**Finding the share of O replaced by N at which ZnO (rock salt) attains a chosen lattice parameter a**

I sought the share of O replaced by N at which the lattice parameter a of ZnO (rock salt) reaches 4.2718 Å within 0.0004 Å, using PBEsol calculations in VASP. Calculations can be carried out only at the following settings: 0, 6.25, 12.5 and 25 %.

I began at 0 % and obtained 4.2741 Å. Starting from an extreme setting gave a value that was too high. With every remaining setting on one side, 12.5 % was tried next, and the result was 4.2717 Å. With this value inside the tolerance, I stopped the search after two runs in total.